Selecting from films that contain antimony by electron affinity

Which of 10 films that contain antimony has an electron affinity of 4.153 eV, to within 0.040 eV? Each candidate is calculated in turn with HSE06 in VASP. Structural relaxation was carried out separately, with LDA, before these values were calculated.

The band gap of each candidate, known from earlier calculations, is listed below.

| candidate | crystal structure | film | band gap (eV) |
|---|---|---|---|
| GaInSb2(100) | Pmn2_1 | 6.6 Å | 1.073 |
| AlGaSbAs(11-20) | P3m1 | 8.3 Å | 1.629 |
| Ga4SbAsP2(11-20) | – | 8 Å, As at the surface | 1.590 |
| In3SbAsP(100) | Imm2 | 6.5 Å | 0.581 |
| In3Sb2As(110) | – | 14 Å, As at the surface | 1.080 |
| AlSb(110) | zinc blende | 15.2 Å | 1.137 |
| B2SbAs(11-20) | R3m | 7.0 Å | 1.007 |
| Bi3SbTe5Se(010) | Cm | 8.6 Å | 0.780 |
| Ga4BiSbP2(11-20) | – | 8 Å, Bi at the surface | 1.405 |
| Ga3SbP2(11-20) | P3m1 | 4.0 Å | 2.321 |

Earlier results for films that contain antimony show that those with a larger band gap mostly have a smaller electron affinity, which guides the choice of candidate.

Ga3SbP2(11-20) is tried first and gives 3.389 eV. The value is below the target. The next candidate has a smaller band gap: AlSb(110), at 1.137 eV, which gives 4.132 eV. This is the crystal being sought, so the search ends here.